## Selecting from crystals of space group P-3m1 by minimum direct gap

The question here is which of the 16 crystals of space group P-3m1 comes to a minimum direct gap of 0.9 eV, to within 0.1 eV. Calculations are done one candidate at a time, with mBJ in VASP. All structures were relaxed with PBEsol in an earlier step, and were not relaxed again for these calculations.

The mean atomic mass of each candidate is already known and is listed below.

```json
[
  {"candidate": "Y2GaInO6", "mean atomic mass (u)": 45.8},
  {"candidate": "Mg2SnS3", "mean atomic mass (u)": 43.9},
  {"candidate": "AlInCu2O4", "mean atomic mass (u)": 41.6},
  {"candidate": "BaMg2P2", "mean atomic mass (u)": 49.6},
  {"candidate": "Zr2SN2", "mean atomic mass (u)": 48.5},
  {"candidate": "Pb3Se2S", "mean atomic mass (u)": 135.3},
  {"candidate": "MgAl2C2", "mean atomic mass (u)": 20.5},
  {"candidate": "K2PtC2", "mean atomic mass (u)": 59.5},
  {"candidate": "YGaCu2O4", "mean atomic mass (u)": 43.7},
  {"candidate": "Rb2LiRhF6", "mean atomic mass (u)": 39.5},
  {"candidate": "RbNaSeO4", "mean atomic mass (u)": 35.9},
  {"candidate": "Sc2O3", "mean atomic mass (u)": 27.6},
  {"candidate": "ScAlCu2O4", "mean atomic mass (u)": 32.9},
  {"candidate": "LuAlO3", "mean atomic mass (u)": 50.0},
  {"candidate": "Lu2GaInO6", "mean atomic mass (u)": 63.0},
  {"candidate": "CaMg2Sb2", "mean atomic mass (u)": 66.4}
]
```

Earlier work on crystals of space group P-3m1 suggests that their mean atomic masses and minimum direct gaps mostly move in opposite directions, a higher mean atomic mass going with a smaller minimum direct gap. That guided the selection here. The first candidate is Mg2SnS3, with a minimum direct gap of 2.2 eV. With the result too high, the next choice is Lu2GaInO6, which has a higher mean atomic mass (63.0 u). The calculation gives 2.8 eV. Contrary to the rule of thumb, Lu2GaInO6 ended up further from the target. Evidently mean atomic mass is not all that counts. The search goes on. With the result too high, the next choice is CaMg2Sb2, which has a higher mean atomic mass (66.4 u). The calculation gives 2.0 eV. To bring the value down, a candidate with a higher mean atomic mass is needed. Pb3Se2S, whose mean atomic mass is 135.3 u, gives 0.9 eV. That matches 0.9 eV closely enough, so the search stops after four runs.